Among 15 crystals of space group I-42d, one with a minimum optical phonon frequency of 81.98 cm⁻¹, within 5.00 cm⁻¹, is sought. Calculations use PET-OMat-S+D3(BJ) in UPET 0.3.1, one candidate per run. The volume per atom of each candidate is known from earlier calculations and is listed below.

| candidate | volume per atom (Å³) |
|---|---|
| Hf2InPt2Sb | 20.979 |
| CdSiAs2 | 23.838 |
| In2GeTe | 32.877 |
| MgGeAs2 | 24.577 |
| LiInS2 | 22.139 |
| SiS2 | 21.341 |
| GaCuSe2 | 21.712 |
| Zn2TeSe | 25.321 |
| InCuSe2 | 24.335 |
| ZnPbP2 | 23.590 |
| SiO2 | 14.668 |
| LiBS2 | 14.241 |
| CdPbAs2 | 29.902 |
| AgBS2 | 15.725 |
| SiSe2 | 25.232 |

Earlier results for crystals of space group I-42d mostly pair a larger volume per atom with a lower minimum optical phonon frequency. The next candidate is chosen on that basis. Candidate one, Zn2TeSe, yields 54.53 cm⁻¹. To raise the value, LiInS2 (volume per atom 22.139 Å³, so smaller) is tried: 83.59 cm⁻¹. That meets the target within the tolerance. This crystal is the one sought, and the search ends here.